# Search for the pressure at which Ti6AlSiC4 (P-6m2) reaches a given density

For Ti6AlSiC4 (P-6m2), the pressure is varied until the density comes to 4.369 g/cm³ within 0.010 g/cm³. Runs use MACE with MACE-MPA-0. Calculations can be run at 0, 2, 4 and 8 GPa and at no other settings.

The first run, at 2 GPa, gives 4.428 g/cm³.

The value is too high, and pressure raises the density. The next setting is therefore 0 GPa, with a result of 4.372 g/cm³.

This is within the tolerance, so the search ends.